You wanted to know which of the 13 crystals of space group Ima2 has a formation energy of −2.79 eV/atom, within 0.08 eV/atom. Since the formation energy has to be calculated for one candidate at a time, I ran them one after another with PBE+U in VASP 6.6.1.

The table below lists the mean atomic mass of each candidate, which was already known.

```
candidate   mean atomic mass (u)
Gd3Si2BrO8                  52.6
Ba2CrCoO5                   51.7
Ca2GaCoO5                   32.1
Sr2MnGaO5                   42.2
Li2MgCrF7                   20.3
Li2Ni2F7                    24.0
Cd2FeNiO5                   46.6
Ba2MnInO5                   58.3
MnAlHg2O5                   62.6
Na2CaNiF7                   25.2
Cr2Cd2O5                    45.4
Eu2V2O5                     54.0
RbGd2Si4                    73.2
```

The choice was guided by earlier results for crystals of space group Ima2, where those with a higher mean atomic mass mostly also have a higher formation energy.

I started with Gd3Si2BrO8, whose formation energy came out at −3.55 eV/atom. That is too low, so next I took a crystal with a higher mean atomic mass: MnAlHg2O5, whose mean atomic mass is 62.6 u. It gave −1.67 eV/atom. On a straight line through the previous two points the target falls at a mean atomic mass of about 56.6 u. Taking the nearest candidate left, Ba2MnInO5 (58.3 u), gave −2.47 eV/atom. From a straight line through the last two results I estimated a mean atomic mass of about 56.6 u, and Eu2V2O5, at 54.0 u, was the closest one still untried. Its result was −2.80 eV/atom. This is therefore the crystal the search was meant to find, reached after four runs.